BaNbAl2O6 (I-42m): solving for the pressure that yields a given density

At what pressure does BaNbAl2O6 (I-42m) reach a density of 5.893 g/cm³, to within 0.010 g/cm³? To find out, we run PBEsol calculations in CP2K 2026.2 at several settings. The settings available for a run are 0, 2, 4 and 6 GPa, and nothing in between.

Running at 0 GPa first, we obtain 5.850 g/cm³. We know that pressure raises the density. With the current value too low, the workflow steps to 4 GPa and obtains 5.983 g/cm³. From the last two runs, a linear estimate lands at about 1.3 GPa. The closest setting we have is 2 GPa. There the value is 5.918 g/cm³. The closest result is 5.918 g/cm³, from 2 GPa, but it is still outside the tolerance. The target 5.893 g/cm³ lies between the results for the neighbouring settings 0 GPa and 2 GPa, and a linear estimate places it at about 1.3 GPa.